Finding the biaxial strain in the (0001) plane that gives ZnCdSe2 (R3m) the wanted density

At what biaxial strain in the (0001) plane does the density of ZnCdSe2 (R3m) come to 5.425 g/cm³ (within 0.009 g/cm³)? To find out, we ran vdW-DF-cx calculations in SIESTA. Only a fixed set of settings is available for runs, namely -1, 0, +1 and +2 %.

The first run, at -1 %, gives 5.549 g/cm³.

Given that stretching a crystal usually lowers its density, and with the last value too high, the search moves on to 0 %. That run gives 5.485 g/cm³.

Drawing a straight line through the last two results puts the target near +0.9 %. We run the closest setting, +1 %, and get 5.428 g/cm³.

With that, the result is inside the tolerance and no further runs are needed.